At which biaxial strain in the (10-10) plane does the density of Na2BrCl (R-3m) come to 2.780 g/cm³, within 0.005 g/cm³? I answered this with MACE-MPA-0+D3(BJ) calculations in MACE. The settings are limited to -1, 0, +1 and +2 %, so any run has to use one of them.

I began with a run at +2 % and got 2.748 g/cm³. At this point the result was too low. It is known that stretching a crystal usually lowers its density, and that told me which side to search on. The next setting was 0 %, with a result of 2.819 g/cm³. A straight line through the last two runs reaches the target at about +1.1 %. The nearest setting available is +1 %, and it gave 2.783 g/cm³. Since this lies within the tolerance, no further runs were needed. The search took three runs in total.